Which of 9 crystals of the CdI2 type has a Fermi velocity of 4.15 ×10⁵ m/s, within 0.20 ×10⁵ m/s? To answer this, LDA calculations in GPAW 26.7.0 were run for one candidate at a time. Structure relaxation had been done earlier with rev-vdW-DF2.

The candidates and their known mean atomic masses are listed below.

| candidate | mean atomic mass (u) |
|---|---|
| FeCl2 | 42 |
| CrS2 | 39 |
| PtTe2 | 150 |
| PdTe2 | 121 |
| NiTe2 | 105 |
| FeI2 | 103 |
| PtSe2 | 118 |
| CuBr2 | 74 |
| CrSe2 | 70 |

Among crystals of the CdI2 type, a higher mean atomic mass had mostly gone with a higher Fermi velocity in earlier results. The search used this as a guide, within crystals of the CdI2 type only. Candidate 1, FeI2, gave a Fermi velocity of 0.88 ×10⁵ m/s. The result lay below the target. The next candidate, PdTe2, had a higher mean atomic mass (121 u) and gave 6.86 ×10⁵ m/s. A straight line through the two latest results set the target near a mean atomic mass of 113 u, so PtSe2, at 118 u, was calculated next. It gave 4.23 ×10⁵ m/s. With this result inside the tolerance, the crystal was identified and no further candidates were examined. The search used three runs.